**Determination of the biaxial strain in the (010) plane at which Mg2GaAgSe4 (Pmn2_1) attains a target band gap**

To locate the biaxial strain in the (010) plane giving a band gap of 1.500 eV (within 0.010 eV) for Mg2GaAgSe4 (Pmn2_1), a series of optB86b-vdW calculations was run in VASP. These calculations were performed on structures previously relaxed with r2SCAN. The grid of settings comprised 0, +1.2, +2.4 and +3.6 % only.

The search began at +1.2 %, where the value was 1.398 eV.

Since the value was below the target and one run gave no indication of direction, a second calculation was performed at +2.4 %, yielding 1.297 eV.

A linear estimate from the last two runs placed the target near 0.0 %, so the next run was made at 0 %, the closest available setting. It gave 1.493 eV.

The result met the target of 1.500 eV within the tolerance, so no further runs were made.